Target: a density of states near the Fermi level of 0.26 states/eV per atom ± 0.02 states/eV per atom, among 12 crystals that contain barium. Each density of states near the Fermi level is calculated individually with r2SCAN in the unnamed code. The crystal structures were relaxed beforehand with PBEsol.

The table below lists the known mean atomic mass for every candidate.

```
candidate	structure	mean atomic mass (u)
Ba2RuSnO6	P4/mmm	59
BaPd2As2	I4/mmm	100
BaCo2As2	I4/mmm	81
BaCaNb2O6	P4/mmm	46
Ba2VMnO6	Pmm2	48
BaNb3O6	R3m	51
BaTiTeO2	I4mm	69
Ba2CrNiO6	P4/mmm	48
BaFe2As2	I4/mmm	80
BaMn2P2	I4/mmm	62
BaZnGaPt	R3m	117
Ba2VMnO6	P4/mmm	48
```

Among crystals that contain barium, a higher mean atomic mass has mostly gone with a higher density of states near the Fermi level in earlier results. The search uses this to pick candidates.

First, Ba2CrNiO6 is calculated, giving a density of states near the Fermi level of 0.40 states/eV per atom.

Too high. The next candidate, BaCaNb2O6, has a lower mean atomic mass of 46 u and gives 0.25 states/eV per atom.

It is the crystal that was looked for, found after two runs.